We search for the biaxial strain in the (001) plane that brings the mean nearest-neighbour distance of AlBN2 (P-4m2) to 1.704 Å, allowing 0.002 Å, using PBEsol in VASP. Only the settings 0, +1.5, +3 and +4.5 % can be computed, and the search is restricted to them.

The first run, at 0 %, gives 1.693 Å.

Setting +3 % is tried next and gives 1.717 Å. The choice follows from the last result being too low, since stretching a crystal usually moves its atoms apart.

A straight line through the last two runs reaches the target at about +1.4 %. The nearest available setting is +1.5 %, which gives 1.705 Å.

That meets the target of 1.704 Å within the tolerance. The search ends after three runs.